A target formation energy among crystals that contain mercury

This search runs through 14 crystals that contain mercury, one calculation at a time, until one has a formation energy of -0.53 eV/atom, within 0.03 eV/atom. All calculations use r2SCAN in VASP. To guide the choice, the table below gives the mean atomic mass of each candidate, which is known in advance.

| candidate | mean atomic mass (u) |
|---|---|
| CuAgHgSnTe4 (I-4) | 125.1 |
| MgHg3Se2S2 (R3m) | 106.0 |
| Li2HgSiSe4 (I-42m) | 69.8 |
| Cu2HgCl4 (I-42m) | 67.1 |
| Hg3SeS2 (P3m1) | 124.1 |
| CuAgHgSnSe4 (I-4) | 100.8 |
| Rb4HgP2 (R-3m) | 86.3 |
| Zn3HgSe2S2 (Cm) | 77.3 |
| Hg2TeS (P-4m2) | 140.2 |
| CsHg4As3 (P4/mmm) | 145.0 |
| Zn3HgSe4 (P3m1) | 89.1 |
| AuHg (NiAs type) | 198.8 |
| MgZnHgTe3 (Cm) | 112.2 |
| Cd2Hg2Te3Se (Pmmm) | 136.0 |

Among crystals that contain mercury, a higher mean atomic mass has mostly gone together with a higher formation energy in earlier results, and the search makes use of this.

For Zn3HgSe4, tried first, the formation energy is -0.67 eV/atom. Too low, so we move to a higher mean atomic mass. The choice is MgHg3Se2S2, whose mean atomic mass is 106.0 u, and its result is -0.54 eV/atom. The target of -0.53 eV/atom has now been reached closely enough, and this crystal ends the search after two runs.